## Finding a match in band gap among crystals of space group Pm

Here's a search through 14 crystals of space group Pm for a band gap of 1.435 eV (tolerance 0.020 eV). Each band gap is an LDA calculation in GPAW, done one candidate at a time. For the geometries, I used structures that had already been relaxed with r2SCAN+rVV10, a different method. The mean atomic mass is already known for every candidate:

<table>
<tr><th>candidate</th><th>mean atomic mass (u)</th></tr>
<tr><td>Pb8Te3Se4S</td><td>149</td></tr>
<tr><td>Mo4TeSe3S4</td><td>73</td></tr>
<tr><td>WMo3Te3Se3S2</td><td>96</td></tr>
<tr><td>Sn8Te3Se4S</td><td>105</td></tr>
<tr><td>WMoO6</td><td>47</td></tr>
<tr><td>Ge8Te3Se4S</td><td>82</td></tr>
<tr><td>GeSnSe2</td><td>87</td></tr>
<tr><td>Ge3SnTeSe3</td><td>88</td></tr>
<tr><td>Pb4Te2SeS</td><td>149</td></tr>
<tr><td>Ta3WTe7S</td><td>138</td></tr>
<tr><td>WMo3TeSe3S4</td><td>80</td></tr>
<tr><td>SnSeS</td><td>77</td></tr>
<tr><td>CdSn5S6</td><td>75</td></tr>
<tr><td>Sn4Se3S</td><td>93</td></tr>
</table>

Looking at earlier results for crystals of space group Pm, those with a higher mean atomic mass tend to have a smaller band gap. I used that to pick candidates. The first candidate is WMo3Te3Se3S2, and its band gap comes out at 0.611 eV. That's below the target. Next is WMoO6, whose mean atomic mass is lower at 47 u, and it gives 1.433 eV. This one meets the target of 1.435 eV, so the search ends here after two runs.